**The mean nearest-neighbour distance of CsSnI2Cl (P4/mmm) as a function of pressure: locating a target value**

The aim here is to find the pressure at which the mean nearest-neighbour distance of CsSnI2Cl (P4/mmm) comes to 3.2245 Å, within 0.0080 Å. Each step is a PBE calculation run in GPAW. Since calculations could be done at 0, 1, 2 and 4 GPa only, the question must be answered among these values.

A first calculation at 4 GPa yields 3.0638 Å. With the value too low, the relevant fact is that pressure usually brings the atoms closer together. Accordingly the next run uses 1 GPa, giving 3.1739 Å. A linear estimate based on the last two results gives about -0.4 GPa. The closest setting available is 0 GPa, and there the result is 3.2267 Å. This is within the tolerance, so the search ends here.